We look for the share of Ni replaced by Al that brings the volume per atom of Ni (fcc) to 14.0 Å³ within 0.3 Å³, calculating with PBE in VASP. Calculations are available only at the following settings: 0, 25, 75 and 100 %.

Run 1 is made at 100 %. It gives 16.5 Å³.

The value obtained at the extreme setting used first is too high. This leaves only the settings on one side to be examined, beginning with 25 %, for which the calculation gives 11.3 Å³.

A straight line through the last two runs reaches the target at about 64 %. The nearest available setting is 75 %, which gives 14.2 Å³.

This value satisfies the tolerance, so the protocol stops at this point.